A search over biaxial strain in the (001) plane for a chosen density of NaSr2LaTi4O12 (P-42m)

Calculations with PBE in VASP were used to determine at which biaxial strain in the (001) plane the density of NaSr2LaTi4O12 (P-42m) came to 5.085 g/cm³, within 0.010 g/cm³. The calculations were restricted to the settings -1.6, -0.8, 0, +0.8 and +1.6 %, and no other values were accessible.

The first value obtained, at 0 %, was 4.977 g/cm³. The value so far was too low. Since stretching a crystal usually lowers its density, the next run used -1.6 %, which gave 5.079 g/cm³. That value was close enough to 5.085 g/cm³, and no further runs were made. In total the search took two runs.